### Tuning the mean nearest-neighbour distance of Co3S4 (Fd-3m) by strain along [001] under uniaxial stress

Using VASP 6.6.1 and PBEsol, a series of runs was performed on Co3S4 (Fd-3m) to locate the strain along [001] under uniaxial stress at which its mean nearest-neighbour distance equals 2.1313 Å within 0.0004 Å. The setting may take the values -1.5, -0.75, 0, +0.75 and +1.5 % and no others.

A first calculation at 0 % gives a value of 2.1293 Å.

So far the value is too low. It is known that stretching a crystal usually moves its atoms apart. The search therefore continues with +0.75 %, and the result is 2.1310 Å. As this lies within the tolerance around the target value, 2.1313 Å, the search stops here after two runs.